### Tuning the density of Co4Si3Ge (R3) by biaxial strain in the (10-10) plane

Target: density of Co4Si3Ge (R3) equal to 7.308 g/cm³, within 0.010 g/cm³. The biaxial strain in the (10-10) plane needed is found from PET-OMat-S+D3(BJ) calculations in UPET. Only the settings 0, +1, +2 and +3 % are available for calculation.

A first run at +1 % gives 7.405 g/cm³.

Result so far: too high. It is known that stretching a crystal usually lowers its density. Accordingly, +2 % was run next and gave 7.311 g/cm³. This falls within the tolerance, so no further settings were tried.